# Adjusting the biaxial strain in the (0001) plane to reach a target density in CdS (wurtzite)

In this example, the biaxial strain in the (0001) plane is sought at which the density of CdS (wurtzite) reaches 4.69 g/cm³, within 0.01 g/cm³. The question is answered by calculations with PET-MAD-S 1.6+D3(BJ) in UPET. For this question, the settings at which runs can be carried out are 0, +1.5, +3 and +4.5 %, and no others.

The first run is made at 0 %, and a value of 4.80 g/cm³ is obtained.

So far the result is too high. It is known that stretching a crystal usually lowers its density. Accordingly, +3 % is tried next, and 4.69 g/cm³ is obtained.

The difference from the target, 4.69 g/cm³, is now within the tolerance, so the search can be ended.